## Si3N4 (P6_3/m): finding the strain along [0001] under uniaxial stress that gives a chosen band gap

For Si3N4 (P6_3/m), the band gap depends on the strain along [0001] under uniaxial stress. Runs with PBE in ABINIT are used to find where it equals 4.49 eV, within 0.02 eV. The settings open to calculation are -1.6, -0.8, 0, +0.8 and +1.6 %.

Starting at 0 %, we obtain 4.25 eV. The result lies below the target. A single run cannot reveal the trend, so the next run is at -1.6 %. The value there is 4.49 eV. The tolerance is satisfied. The search therefore ends.